The task is to find, among 10 crystals of space group Amm2, a crystal with a volume per atom of 14.5 Å³ within 0.4 Å³. We use PBE in GPAW and treat the candidates one by one. We know the mean atomic mass of all candidates in advance, as the table below shows.

| candidate | mean atomic mass (u) |
|---|---|
| MgTa2SnO8 | 52.74 |
| Ga3InSb4 | 101.38 |
| GeSiO3 | 29.74 |
| Zr3Ta3Sn4 | 129.14 |
| ZrTiGe2O6 | 38.03 |
| HfTi3CN3 | 47.02 |
| Ti3Nb | 59.13 |
| BaBC7 | 25.80 |
| WSiGe | 94.85 |
| Sr2TiSnO6 | 43.78 |

For crystals of space group Amm2, previous results indicate that mean atomic mass and volume per atom mostly rise together, so that a higher mean atomic mass points to a larger volume per atom. This serves as a guide in the search.

For Ti3Nb, our first candidate, the calculation yields 17.5 Å³. We are above the target and move to Sr2TiSnO6, whose mean atomic mass of 43.78 u is lower. This gives 13.2 Å³. From a linear estimate through the last two points, the target requires a mean atomic mass near 48.42 u. The nearest remaining candidate is HfTi3CN3, at 47.02 u, which gives 10.4 Å³. The rule of thumb fails for HfTi3CN3, whose result lies further from the target. The mean atomic mass therefore does not determine everything, and we carry on. We are below the target and move to MgTa2SnO8, whose mean atomic mass of 52.74 u is higher. This gives 14.1 Å³. Here the result agrees with the target of 14.5 Å³, which identifies this crystal as the one sought.